Calculations with PBEsol in VASP are used to find, among 11 films with (110) faces that contain rhodium, one whose maximum atomic spin moment is 3.12 μB within 0.10 μB. Candidates are taken one at a time. For each candidate, the density of states near the Fermi level is already known from previous calculations and is tabulated below.

| candidate | crystal structure | film | DOS within 0.2 eV of the Fermi level (states/eV per atom) |
|---|---|---|---|
| Ti3Mn3Rh3Ge2Pb(110) | – | 13 Å, Pb at the surface | 0.6 |
| MgFeRh2(110) | – | 8 Å, Mg at the surface | 0.8 |
| AlCo2Rh(110) | Pmmm | 8.4 Å | 1.2 |
| Ti3Mn3Rh3SiGe2(110) | – | 13 Å, Si at the surface | 0.5 |
| FePdRh2(110) | – | 8 Å, Fe at the surface | 1.4 |
| V2RhIr(110) | – | 8 Å, Rh at the surface | 1.2 |
| AlFe2Rh(110) | – | 8 Å, Rh at the surface | 1.1 |
| MnRh2Ge(110) | Heusler | 8.5 Å | 0.6 |
| NiRh2(110) | – | 8 Å, Ni at the surface | 1.7 |
| MnRh2Sn(110) | Heusler | 4.4 Å | 0.7 |
| Co2Rh2Ru(110) | I4/mmm | 5.6 Å | 1.5 |

Among films with (110) faces that contain rhodium, a higher density of states near the Fermi level has mostly gone with a smaller maximum atomic spin moment in earlier results, and the choice of candidates is guided by this. First, MnRh2Sn(110) is calculated, giving a maximum atomic spin moment of 3.79 μB. Since the result exceeds the target, MgFeRh2(110) is chosen next for its higher density of states near the Fermi level of 0.8 states/eV per atom. Its value is 3.02 μB. Being within the tolerance, this crystal satisfies the search, and no further candidates are examined.